**Picking one of the crystals that contain indium by its band gap**

Here we ask which of 12 crystals that contain indium comes within 0.040 eV of a band gap of 0.644 eV. Calculations with PBEsol in Quantum ESPRESSO are run for one candidate after another. The structures used here come from an earlier relaxation with LDA. Here is the mean atomic mass of each candidate, known before the search begins.

```json
[
  {"candidate": "In3AsP2", "structure": "I-4m2", "mean atomic mass (u)": 80.22},
  {"candidate": "Al2InAs3", "structure": "I-4m2", "mean atomic mass (u)": 65.59},
  {"candidate": "GaInB2Sb2P2", "structure": "P3m1", "mean atomic mass (u)": 63.95},
  {"candidate": "Al2In2Sb3P", "structure": "R3m", "mean atomic mass (u)": 84.98},
  {"candidate": "In3AsP2", "structure": "Imm2", "mean atomic mass (u)": 80.22},
  {"candidate": "YSc3In2N6", "structure": "C2/m", "mean atomic mass (u)": 44.79},
  {"candidate": "AlInAs2", "structure": "R3m", "mean atomic mass (u)": 72.91},
  {"candidate": "GaInSb2", "structure": "P-4m2", "mean atomic mass (u)": 107.02},
  {"candidate": "Sc3GaIn2N6", "structure": "C2/m", "mean atomic mass (u)": 43.19},
  {"candidate": "Al2InP3", "structure": "I-4m2", "mean atomic mass (u)": 43.62},
  {"candidate": "AlGaIn2SbAs3", "structure": "Pmm2", "mean atomic mass (u)": 84.11},
  {"candidate": "InBSbP", "structure": "P3m1", "mean atomic mass (u)": 69.59}
]
```

When choosing among crystals that contain indium, it helps that a higher mean atomic mass has mostly gone with a smaller band gap in earlier results for such crystals. We let this guide the search.

1. The search opens with In3AsP2 (Imm2), whose calculated band gap is 0.321 eV.
2. Too low. The next candidate should have a lower mean atomic mass, so we pick Al2InAs3, with 65.59 u, and get 1.112 eV.
3. Joining the last two results with a straight line points to a mean atomic mass of about 74.25 u. Among the remaining crystals, AlInAs2 is closest with 72.91 u. It yields 0.665 eV.

AlInAs2 meets the target with 0.665 eV, after three runs.